# Biaxial strain in the (10-10) plane as a handle on the product of resistivity and mean free path of ScB2 (P6/mmm)

The goal is to find the biaxial strain in the (10-10) plane at which the product of resistivity and mean free path for ScB2 (P6/mmm) comes to 9.741 ×10⁻¹⁶ Ω m², within 0.008 ×10⁻¹⁶ Ω m². I ran PBEsol calculations in GPAW 26.7.0 at several settings. For reference, the setup only allows runs at -1.6, -0.8, 0, +0.8 and +1.6 %.

At 0 %, the first calculation comes out at 9.624 ×10⁻¹⁶ Ω m².

Too low. With only one point it isn't clear which way to move, so I tried +1.6 % next and got 9.765 ×10⁻¹⁶ Ω m².

Between 0 % and +1.6 % the value crosses the target, so +0.8 % is next. It comes out at 9.725 ×10⁻¹⁶ Ω m².

No setting hits the target here. +0.8 % and +1.6 % are neighbours, and 9.741 ×10⁻¹⁶ Ω m² lies between their results, but neither lands within the tolerance. The closest is +0.8 %, with 9.725 ×10⁻¹⁶ Ω m². A straight line between the two results reaches 9.741 ×10⁻¹⁶ Ω m² at about +1.12 %.